Task: find the pressure at which Ga3InSe2S2 (P3m1) has a volume per atom of 21.980 Å³ (tolerance 0.100 Å³). Method: PBE+D3(BJ), in VASP. Runs can be made only at 0, 1, 2, 3 and 4 GPa.

Run 1 (0 GPa): 24.161 Å³. The value so far is too high. Since pressure lowers the volume per atom, the next setting is 2 GPa, on the side this indicates. It gives 22.892 Å³. The last two runs, joined by a straight line, put the target near 3.4 GPa. Run at 3 GPa, the closest available: 22.422 Å³. Estimate (straight line, last two runs): 3.9 GPa. Available setting closest to it: 4 GPa, with 22.009 Å³. That meets the target of 21.980 Å³ within the tolerance, so no further run is needed.

The following table gives every run above, in chronological order.

| pressure (GPa) | volume per atom (Å³) |
|---|---|
| 0 | 24.161 |
| 2 | 22.892 |
| 3 | 22.422 |
| 4 | 22.009 |